We require the pressure that brings the maximum zone-centre phonon frequency without LO shift of InAlSb2 (P-4m2) to 352.9 cm⁻¹ (tolerance 2.0 cm⁻¹). Runs were made with GPAW 26.7.0 at the r2SCAN level. The settings that can be calculated are 0, 2, 4 and 8 GPa. Values in between cannot be run.

Starting at 0 GPa, the value obtained is 312.6 cm⁻¹.

The initial run was made at a limit of the range, and its value is below the target. With only one side left to explore, the next run is 2 GPa. The result is 324.1 cm⁻¹.

The last two runs, joined by a straight line, point to about 7.0 GPa. The run at 8 GPa, the nearest available, gives 352.7 cm⁻¹.

That lies within tolerance, and no further runs are needed.

The following table summarises every run, in the sequence in which each was made.

```
pressure (GPa)  max. phonon at Γ, no LO shift (cm⁻¹)
0                                              312.6
2                                              324.1
8                                              352.7
```